**Selection of crystals of space group P6_3/mmc by formation energy**

Calculations with PBEsol+D3 in SIESTA 5.4.2 are made, one candidate after another, to find which of 8 crystals of space group P6_3/mmc reaches a formation energy of −1.9826 eV/atom within 0.0500 eV/atom. Earlier calculations provide the volume per atom for every candidate. These values are given in the following table.

```
candidate  volume per atom (Å³)
Zn2In2O5                 12.915
AlAuO2                   10.992
InSe                     29.049
AlAgO2                   10.879
Ag2CO3                   13.181
GaAgO2                   11.881
NaAgCO3                  11.947
Na2CO3                   11.938
```

The selection is guided by a trend found earlier for crystals of space group P6_3/mmc: those with a larger volume per atom tend to have a higher formation energy. The search begins with InSe. Its formation energy is calculated to be −0.5208 eV/atom. This is too high, so a crystal with a smaller volume per atom is taken next: Ag2CO3, whose volume per atom is 13.181 Å³. It gives −0.6629 eV/atom. A smaller volume per atom is called for, as the last value was too high. For AlAgO2, with a volume per atom of 10.879 Å³, the calculation gives −2.1871 eV/atom. According to a linear estimate, a volume per atom of approximately 11.188 Å³ should meet the target. The nearest of the remaining crystals is AlAuO2, whose volume per atom is 10.992 Å³, and the calculation gives −2.0133 eV/atom. Since this result is within the tolerance, the crystal in question is the one looked for.